**Target density of states near the Fermi level among crystals that contain rhenium**

The question is which of 11 crystals that contain rhenium has a density of states near the Fermi level of 0.808 states/eV per atom, within 0.010 states/eV per atom. The density of states near the Fermi level is calculated for one candidate at a time with PBEsol in FLEUR MaX-R8.1. Prior to these calculations, the structures were relaxed with PBE+D3(BJ). For each candidate, the mean atomic mass is known beforehand. These values are listed here.

```
candidate  structure  mean atomic mass (u)
ReMoSe2S2       P3m1                  84.0
ReWSeS3         P3m1                  90.9
Re2Se3S         P3m1                 106.9
ReMoS4            Cm                  68.4
Re2SeS3         P3m1                  91.3
ReTeS         P6_3mc                 115.3
Re2TeSe2S       P3m1                 115.0
ZrReS4         P-6m2                  67.6
Re2TeS3         P3m1                  99.4
ReTeSe        P6_3mc                 130.9
TaReSe4        P-6m2                 113.8
```

Earlier results for crystals that contain rhenium show that those with a higher mean atomic mass mostly have a higher density of states near the Fermi level. This was used to guide the choice of candidates.

The first candidate is TaReSe4, for which 0.772 states/eV per atom is obtained. With the result below the target, ReTeS is calculated next, as its mean atomic mass of 115.3 u is higher. This yields 0.769 states/eV per atom. For ReTeS, the value moved away from the target, contrary to the rule of thumb. The mean atomic mass is therefore not the only factor, and the search goes on. Since the value is too low, a higher mean atomic mass is looked for. ReTeSe (130.9 u) is chosen and gives 0.804 states/eV per atom. The target of 0.808 states/eV per atom is met within the tolerance, so this crystal is the one that was looked for.